Exercise: screening crystals of space group P4/mmm that contain platinum for a chosen density of states near the Fermi level

The task is to find, among 15 crystals of space group P4/mmm that contain platinum, a crystal whose density of states near the Fermi level is 0.98 states/eV per atom within 0.04 states/eV per atom. I run LDA in GPAW for one candidate after another. For the structures themselves I relied on a prior relaxation with PBEsol. For each candidate I already have the mean atomic mass, shown in the table below.

| candidate | mean atomic mass (u) |
|---|---|
| MnNi6Pt | 75.3 |
| FeNiPt2 | 126.2 |
| CoCu6Pt | 79.4 |
| Pt7Rh | 183.6 |
| Ni3PtGe4 | 82.7 |
| FePdPt2 | 138.1 |
| NbCo2Pt | 101.5 |
| Sc2V2CuPt | 75.1 |
| Al5Co4Pt | 56.6 |
| FeNi6Pt | 75.4 |
| Al5PtW2 | 87.2 |
| Al4PtRh | 67.7 |
| Al4CuPt | 61.1 |
| Ni3PtSi4 | 60.4 |
| Al4Ni3Pt | 59.9 |

I choose the candidates using a trend from earlier results: among crystals of space group P4/mmm that contain platinum, the density of states near the Fermi level is mostly higher where the mean atomic mass is higher.

My first calculation is for Ni3PtSi4, which gives 0.32 states/eV per atom.

I need a higher value, so I go to a crystal with a higher mean atomic mass. For FeNiPt2, with 126.2 u, I get 0.97 states/eV per atom.

It matches the target of 0.98 states/eV per atom within the tolerance, so this is the crystal I was looking for.